# A target maximum zone-centre phonon frequency without LO shift among crystals of space group I-4m2

Which of the 9 crystals of space group I-4m2 has a maximum zone-centre phonon frequency without LO shift of 323.44 cm⁻¹, within 10.00 cm⁻¹, is found by calculating candidates in turn with r2SCAN in VASP.

The table gives the bulk modulus of the candidates, taken from earlier calculations.

| candidate | bulk modulus (GPa) |
|---|---|
| AlIn4As5 | 61.1 |
| AlIn2Sb3 | 49.3 |
| Cd3Se2S | 54.8 |
| Al3SbAs2 | 68.7 |
| GaB2PN2 | 215.7 |
| Be4CdSe3S2 | 79.3 |
| Ga3SbAs2 | 65.0 |
| AlIn4P5 | 72.3 |
| Mg4CdSe3S2 | 54.6 |

The choice is guided by earlier results for crystals of space group I-4m2: in these, a higher bulk modulus mostly comes with a higher maximum zone-centre phonon frequency without LO shift.

1. Ga3SbAs2 is calculated first and gives 256.32 cm⁻¹.
2. The last result is too low, so the next candidate has a higher bulk modulus: Be4CdSe3S2, with 79.3 GPa. It gives 604.13 cm⁻¹.
3. Linear estimate: bulk modulus about 67.8 GPa. Nearest remaining candidate: Al3SbAs2, 68.7 GPa. Result: 374.86 cm⁻¹.

After three runs, the search stops here. The rule and the results so far place the bulk modulus of the wanted crystal between 65.0 GPa and 68.7 GPa. No untried candidate has a bulk modulus in that range. The closest value came from Al3SbAs2, with 374.86 cm⁻¹.